The task is to find the pressure at which Ta2NbC3 (P-3m1) has a lattice parameter a of 3.1622 Å, within 0.0010 Å. The runs use PBE in GPAW. The calculations can be done at 0, 1.5, 3 and 6 GPa and at no other setting.

The first run is at 0 GPa. It gives 3.1665 Å. Because pressure usually shortens the lattice parameters and the current value is too high, the next setting to try is 1.5 GPa. This yields 3.1616 Å. That meets the tolerance, and the search stops after two runs. For exactly 3.1622 Å, interpolation gives about 1.32 GPa.